The task is to find the number of layers at which MoSe2 (P6_3/mmc) has an electron affinity of 4.031 eV, to within 0.020 eV. I use PBE+D3(BJ) in the unnamed code for the runs. The workflow only runs at a fixed set of settings, so I can choose among 1, 2, 3 and 5 layers and no other values.

The run at 2 layers comes first and gives 3.938 eV.
Too low so far. I need a second point to see the direction, and the run at 1 layer gives 3.722 eV.
The last change made things worse, so I switch to 5 layers on the opposite side. The result is 4.095 eV.
The target is between what 2 layers and 5 layers gave, so I go to 3 layers in between and get 4.030 eV.
The search is complete after four runs, as the result falls within the tolerance.

The table below lists every run described above, in the order I made them.

\begin{tabular}{lr}
\hline
layers & electron affinity (eV) \\
\hline
2 & 3.938 \\
1 & 3.722 \\
5 & 4.095 \\
3 & 4.030 \\
\hline
\end{tabular}